The question here is at which thickness of a film with (110) faces the minimum direct gap of HgSe (zinc blende) reaches 0.39 eV, within 0.05 eV. We answer it with SCAN calculations in VASP 6.6.1. Before these calculations, all structures were relaxed with r2SCAN. The available settings are limited to 4.3, 8.7, 13 and 17.4 Å.

The first run, at 4.3 Å, gives 1.25 eV.

The first run already used a setting at one end of the range, and its result came out too high. That leaves only the settings on one side, so the next run uses 13 Å, which gives 0.40 eV.

This lies within the tolerance around the target of 0.39 eV, and the search stops after two runs.